The aim is to find the pressure that brings the lattice parameter b of TiNbMo2N4 (Cm) to 2.938 Å with a tolerance of 0.001 Å. Calculations are carried out at the PBEsol level in VASP. No settings other than 0, 1.5, 3 and 4.5 GPa were included in the calculations.

An initial run at 0 GPa yields 2.946 Å.

The present value is too high. Because pressure usually shortens the lattice parameters, the appropriate next setting is 1.5 GPa, and this yields 2.942 Å.

The last two runs, joined by a straight line, indicate a setting of about 3.0 GPa. The nearest available choice is 3 GPa, returning 2.938 Å.

This value meets the target within the tolerance, and no further calculations are required.